**Transverse speed of sound across crystals that contain germanium: looking for a match**

Using PET-OMAD-S in UPET, I compute the transverse speed of sound of one candidate after another among 12 crystals that contain germanium until one is at 1.88 km/s to within 0.10 km/s. I collected the mean nearest-neighbour distance of the candidates from earlier calculations:

```
candidate           mean nearest-neighbour distance (Å)
Ge5SnPb4 (I-4)                                    2.699
Mg2ZnGe3S6 (P2/m)                                 2.604
Cu2HgGeTeSeS2 (Cm)                                2.368
Ti10SiGe5 (Amm2)                                  2.557
SiGe9 (I-4m2)                                     2.439
Si2Ge4SnPb (I-4)                                  2.475
Si4GeC3 (P-43m)                                   1.994
GeSn2Te4 (C2/m)                                   2.922
Cd2SiGeAs2P2 (C2)                                 2.371
Zr3Ge3N8 (R-3m)                                   1.976
TaWGe (P3m1)                                      2.660
Ge7Sn3C2 (Cm)                                     2.280
```

Among crystals that contain germanium, a larger mean nearest-neighbour distance has mostly gone with a lower transverse speed of sound in earlier results, so I let that guide the choice.

First run: Mg2ZnGe3S6, with a transverse speed of sound of 3.29 km/s. That is too high, so next is a crystal with a larger mean nearest-neighbour distance: GeSn2Te4, at 2.922 Å. It gives 1.84 km/s. Close enough to 1.88 km/s. This is the one.